**A target electron affinity among films with (11-20) faces**

Among 9 films with (11-20) faces, which reaches an electron affinity of 1.487 eV to within 0.040 eV? Calculations with VASP 6.6.1 at the HSE06 level, one crystal at a time, decide it. The geometries come from an earlier PBE relaxation. Each candidate's band gap, from earlier calculations:

| candidate | crystal structure | film | band gap (eV) |
|---|---|---|---|
| LuF3(11-20) | P-3m1 | 5.8 Å | 8.410 |
| CrCuS2(11-20) | R3m | 7.0 Å | 0.885 |
| Al4GaP5(11-20) | R3m | 3.9 Å | 2.960 |
| In2BiSb(11-20) | R3m | 4.8 Å | 1.422 |
| Al4AsP3(11-20) | R3m | 3.9 Å | 2.954 |
| In6BiSb3P2(11-20) | – | 7 Å, P at the surface | 0.837 |
| GaAlSb2(11-20) | R3m | 8.8 Å | 1.316 |
| SiGe(11-20) | P-3m1 | 9.9 Å, H-capped | 1.774 |
| Mg3Bi2(11-20) | P-3m1 | 9.4 Å | 0.465 |

Earlier results for films with (11-20) faces show that those with a larger band gap mostly have a smaller electron affinity, which guides the choice.

1. For Al4GaP5(11-20), the first candidate, the result is 3.491 eV.
2. Above the target, hence LuF3(11-20) next, whose band gap of 8.410 eV is larger. Result: 1.459 eV.

That is within tolerance. This crystal is the one looked for, and the search ends.